Locating a target band gap among crystals that contain bismuth

One at a time, candidates from 9 crystals that contain bismuth are calculated with rev-vdW-DF2 in CP2K until one shows a band gap of 0.34 eV, within 0.04 eV.

The table below lists the formation energy of each candidate, taken from calculations made earlier.

```json
[
  {"candidate": "BiI3 (P-31m)", "formation energy (eV/atom)": -0.8022},
  {"candidate": "PbBi4Te7 (P-3m1)", "formation energy (eV/atom)": -0.2960},
  {"candidate": "Bi2Te2S (R3m)", "formation energy (eV/atom)": -0.3176},
  {"candidate": "Ge2Bi2Te5 (R3m)", "formation energy (eV/atom)": -0.1699},
  {"candidate": "GeBi3SbTe7 (P3m1)", "formation energy (eV/atom)": -0.2043},
  {"candidate": "InPt2Bi (Pmn2_1)", "formation energy (eV/atom)": -0.2012},
  {"candidate": "GeBi2Te4 (R3m)", "formation energy (eV/atom)": -0.2034},
  {"candidate": "NaBiTe2 (R-3m)", "formation energy (eV/atom)": -0.5567},
  {"candidate": "BiSbSe3 (R3m)", "formation energy (eV/atom)": -0.3037}
]
```

The choice of candidates rests on earlier results for crystals that contain bismuth: in these, a higher formation energy usually comes with a smaller band gap.

The search starts with BiI3, which gives 2.13 eV. Too high a result calls for a higher formation energy. The choice falls on GeBi2Te4, whose formation energy is −0.2034 eV/atom, and it gives 0.35 eV. The result agrees with 0.34 eV within the tolerance, which identifies this crystal as the one sought.